# The strain along [001] under uniaxial stress at which BiSbO4 (Cmmm) reaches a target band gap

At which strain along [001] under uniaxial stress does the band gap of BiSbO4 (Cmmm) come to 0.72 eV, within 0.01 eV? We determine this with LDA in FLEUR. The calculations start from crystal structures relaxed with PBE. The available settings are 0, +0.8, +1.6 and +2.4 %, and no others.

A first calculation at 0 % gives 0.77 eV. A first result above the target at the outermost setting leaves only one direction open. The search therefore turns to +1.6 % and finds 0.67 eV.

From a linear estimate through the last two runs, the target lies at about +0.80 %. The closest setting we can use is +0.8 %, which gives 0.72 eV. The value falls within the tolerance, and the search concludes here.

The runs described so far appear in the following table in the order of their completion.

```
strain (%)	band gap (eV)
0	0.77
1.6	0.67
0.8	0.72
```